Target: a lattice parameter c of 3.187 Å for Sn (I4_1/amd), within 0.030 Å. The setting to vary is the share of Sn replaced by Si. All runs use PBEsol in VASP 6.6.1. Only 0, 25, 62.5, 75 and 100 % can be used. Other settings are not available for runs.

A first calculation at 25 % gives 3.075 Å. That is too low. The direction is not yet known. A second run goes at 0 %. It gives 3.192 Å. The result meets the target of 3.187 Å within the tolerance. The search stops after two runs. Between the runs, interpolation places exactly 3.187 Å at roughly 1.1 %.